This study identifies, by calculation, the strain along [11-20] under uniaxial stress required for the minimum direct gap of HfSnSe2S2 (P3m1) to equal 2.048 eV within 0.005 eV. All runs use HSE06 as implemented in VASP 6.6.1. The calculations employ structures relaxed in advance with r2SCAN+D3(BJ). The settings considered here are limited to -2.25, -1.5, -0.75 and 0 %.

An initial run at 0 % yields 2.153 eV. With the extreme setting yielding an excessive value in the first run, the remaining candidates all lie on a single side. The subsequent calculation at -0.75 % returns 2.131 eV. The direction of the last step was correct but its size too small. Continuing to -2.25 % gives 2.046 eV. The target is reproduced within the tolerance, and the search terminates at this point.

A chronological summary of all runs discussed above is provided in the table that follows.

| strain (%) | minimum direct gap (eV) |
|---|---|
| 0 | 2.153 |
| -0.75 | 2.131 |
| -2.25 | 2.046 |